# The biaxial strain in the (111) plane required for a chosen minimum direct gap in MgO (rock salt)

In this exercise, the biaxial strain in the (111) plane is varied until the minimum direct gap of MgO (rock salt) equals 4.66 eV within 0.03 eV. The values are calculated with PBEsol using VASP. Calculations are available only at the following settings: -1, 0, +1 and +2 %.

We begin at +1 %, which yields 4.42 eV. The value falls short of the target, but one run does not tell us which way to proceed. We therefore try -1 %, which gives 4.77 eV. Drawing a straight line through the two most recent points, we expect the target at roughly -0.4 %. The closest setting we can use is 0 %. It gives 4.65 eV. This value is close enough to 4.66 eV, and the search is complete after three runs.

The table that follows records each of the preceding runs, listed in the order in which they were carried out.

| strain (%) | minimum direct gap (eV) |
|---|---|
| 1 | 4.42 |
| -1 | 4.77 |
| 0 | 4.65 |